Calculations with PBEsol in VASP are used to determine the biaxial strain in the (001) plane at which the density of ZrHfCo4Si4 (C2/m) comes to 8.018 g/cm³, within a tolerance of 0.010 g/cm³. A run is possible at each of -2.4, -1.6, -0.8 and 0 %, and these are the only settings we can use.

At 0 %, the initial run gives a value of 7.858 g/cm³. The result up to this point is too low. It is known that stretching a crystal usually lowers its density, so the setting has to be shifted accordingly, and with -1.6 % the calculation gives 8.012 g/cm³. This meets the target of 8.018 g/cm³ within the tolerance, and so the search is finished.